### Searching among crystals of space group R3m for a crystal with a chosen mean nearest-neighbour distance

Calculations at the GFN1-xTB level in tblite are used here to find, one by one, which of 10 crystals of space group R3m has a mean nearest-neighbour distance of 2.4667 Å, within 0.0100 Å.

Below, each candidate is listed with its known mean atomic mass.

```
candidate   mean atomic mass (u)
Si5SnC4                       31
In3BP4                        60
Ga2In5As6P                    85
GaIn3As3N                     82
Ga3AlAs4                      67
Al7InP8                       34
NbMoS4                        53
Al4As3N                       43
Si5Sn2C                       49
Si6SnC                        37
```

The choice of candidates draws on earlier results for crystals of space group R3m, in which those with a higher mean atomic mass mostly show a larger mean nearest-neighbour distance. The first candidate is Si6SnC, with a mean nearest-neighbour distance of 2.1978 Å. Since the result is too low, Ga3AlAs4 is chosen next for its higher mean atomic mass of 67 u, and it gives 2.4669 Å. With this result the crystal that was looked for has been found.